**Finding the share of N replaced by As that gives GaN (wurtzite) a chosen mean nearest-neighbour distance**

At which share of N replaced by As does the mean nearest-neighbour distance of GaN (wurtzite) reach 1.933 Å, to within 0.020 Å? Calculations with PBEsol in VASP are used to find out. Runs are possible at 0, 16.7, 66.7, 83.3 and 100 % and at no other settings.

The search starts at 16.7 %. The result there is 1.991 Å. Too high, then. Since one run alone does not indicate the direction, we make a second at 66.7 % and obtain 2.130 Å.

Going in that direction made matters worse. A run at 0 %, on the other side, gives 1.945 Å. The result falls within the tolerance, so no further runs are needed. In all, three runs were made.